The question addressed here is which pressure gives SiGe2 (Imm2) a band gap of 0.40 eV, with a tolerance of 0.01 eV. The answer is obtained from PBEsol calculations in GPAW. Runs can be carried out at 0, 2, 4 and 8 GPa only.

The search begins at 4 GPa, where the result is 0.37 eV.
The value falls short of the target, but one run alone does not indicate the direction of change. A second calculation at 2 GPa gives 0.40 eV.
The deviation from 0.40 eV is within the tolerance. The search is therefore complete after two runs.